Among 15 films with (11-20) faces, we look for a surface energy of 0.49 J/m² within 0.05 J/m². Candidates are run one after another with PBEsol in VASP. Earlier calculations give the mean nearest-neighbour distance of each candidate, listed below.

| candidate | crystal structure | film | mean nearest-neighbour distance (Å) |
|---|---|---|---|
| CoPtSi4(11-20) | R-3m | 7.7 Å | 2.32 |
| Ni2BiAs(11-20) | P-6m2 | 3.8 Å | 2.36 |
| Al3Sb2As(11-20) | P3m1 | 4.2 Å | 2.52 |
| SrMn2P2(11-20) | P-3m1 | 7.5 Å | 2.38 |
| MgZn2HgS4(11-20) | P3m1 | 9.8 Å | 2.34 |
| MgZn2S3(11-20) | R3m | 7.7 Å | 2.29 |
| ZnCdO2(11-20) | R3m | 8.4 Å | 1.97 |
| ZnCdHgTe3(11-20) | P3m1 | 9.0 Å | 2.68 |
| GaBSbAs(11-20) | R3m | 5.8 Å | 2.20 |
| CoAgO2(11-20) | R-3m | 7.1 Å | 1.91 |
| TiNiSi4(11-20) | R-3m | 7.3 Å | 2.32 |
| TlSbPBr(11-20) | R3m | 4.0 Å | 2.69 |
| AlP(11-20) | wurtzite | 11.6 Å | 2.34 |
| In2SbAs(11-20) | R3m | 4.5 Å | 2.65 |
| ZrSiC2(11-20) | R3m | 4.9 Å | 1.93 |

For films with (11-20) faces, earlier results mostly pair a larger mean nearest-neighbour distance with a lower surface energy. Candidates are picked with this in mind.

Starting from ZnCdO2(11-20), the calculated surface energy is 0.75 J/m². Too high. Moving to a larger mean nearest-neighbour distance, we try MgZn2S3(11-20) (2.29 Å) and get 0.50 J/m². This crystal is the one sought, so the search ends after two runs.